To find the pressure giving TiAlBi2O6 (Fm-3m) a mean nearest-neighbour distance of 2.048 Å (tolerance 0.002 Å), a series of PBE calculations was carried out in VASP. Runs can be carried out at 0, 3, 6 and 9 GPa, and nowhere in between.

The initial calculation, at 0 GPa, returns 2.082 Å.

At this stage the result is too high. It is known that pressure usually brings the atoms closer together, so the search moved to 6 GPa, which gave 2.059 Å.

A linear estimate from the last two runs puts the target at roughly 8.9 GPa. The closest setting available is 9 GPa, and it gives 2.049 Å.

This lies within the tolerance, so the search ends here.